Among crystals that contain nitrogen: a crystal with a specified mean nearest-neighbour distance

Target: a mean nearest-neighbour distance of 2.218 Å, within 0.008 Å, among 10 crystals that contain nitrogen. Each candidate is calculated in turn using PET-OMat-S in UPET. Each candidate's mean atomic mass is known in advance:

| candidate | mean atomic mass (u) |
|---|---|
| HfNb2WN4 (P2/m) | 75.5 |
| LuAlN2 (I4_1/amd) | 57.5 |
| In5AsP3N (P1) | 75.6 |
| Sc5C3N (P6_3mc) | 30.5 |
| Co5Pd3N2 (I4/mmm) | 64.2 |
| ZnCd2WN4 (Pc) | 66.3 |
| Sc4InB2N7 (Cm) | 29.6 |
| W3Mo5N8 (C2/m) | 71.5 |
| ZrHf2TiN4 (C2/m) | 69.0 |
| Ta2NbCN2 (Imm2) | 82.5 |

The choice is guided by earlier results for crystals that contain nitrogen: where the mean atomic mass is higher, the mean nearest-neighbour distance is mostly larger too.

Candidate one is In5AsP3N: 2.438 Å. Too high, so the search moves to a lower mean atomic mass and takes Co5Pd3N2, with 64.2 u. The result is 2.076 Å. A straight line through the last two results puts the target at a mean atomic mass of about 68.7 u. Of those left, ZrHf2TiN4 comes nearest (69.0 u) and gives 2.215 Å. That matches the target of 2.218 Å within the tolerance, so this is the crystal looked for, found after three runs.